Finding the biaxial strain in the (0001) plane at which Ga4SeS3 (P3m1) reaches a wanted minimum direct gap

At which biaxial strain in the (0001) plane does the minimum direct gap of Ga4SeS3 (P3m1) reach 2.594 eV, within 0.040 eV? We answer this with GLLB-SC calculations in GPAW 26.7.0. We used structures previously relaxed at the PBE+D3(BJ) level. Runs can be performed at -0.75, 0, +0.75 and +1.5 %, but not at any intermediate setting.

At 0 %, the first result is 2.306 eV. This is too low, and one run does not show which way to go, so we try +0.75 %, which gives 2.086 eV.

Fitting a straight line to the last two runs gives about -0.98 %. Running at -0.75 %, the nearest setting, yields 2.615 eV. The result falls within the tolerance, and no further runs are needed.